The question is which of 8 lead-doped crystals has a change in volume per atom of −0.596 %, within 0.060 %. We calculate the change in volume per atom for one candidate at a time, with PBE+D3(BJ) in the unnamed code.

We begin from values obtained in earlier calculations. The distance to the site's neighbours of each candidate is shown below.

```
candidate    crystal structure                                                               defect  mean distance to neighbours (Å)
AlBPN                    P-6m2                                           Pb-doped, cell of 36 atoms                            2.104
BiSb3Te3S3                 R3m                                           Pb-doped, cell of 30 atoms                            2.945
InTe                  P6_3/mmc                                           Pb-doped, cell of 32 atoms                            3.004
GaIn3Te2Se2               P3m1                                           Pb-doped, cell of 32 atoms                            2.961
GaIn3Se4                    Cm  Pb-doped, +1% biaxial strain in the (10-10) plane, cell of 32 atoms                            2.861
Bi3SbTe5Se                  P1                                           Pb-doped, cell of 30 atoms                            3.153
BiSb3Te5Se                 R3m                                           Pb-doped, cell of 40 atoms                            3.164
BiSbTe2Se                   P1                                           Pb-doped, cell of 30 atoms                            3.085
```

Among lead-doped crystals, a larger distance to the site's neighbours mostly goes with a smaller change in volume per atom, as earlier results show. We use this to choose which candidate to calculate. We begin with Pb-doped GaIn3Se4. Result: 1.515 %. Too high. The next candidate should have a larger distance to the site's neighbours, so we take Pb-doped BiSb3Te5Se, whose distance to the site's neighbours is 3.164 Å. Result: −0.557 %. This crystal is therefore the one we were looking for, and the search ends after two runs.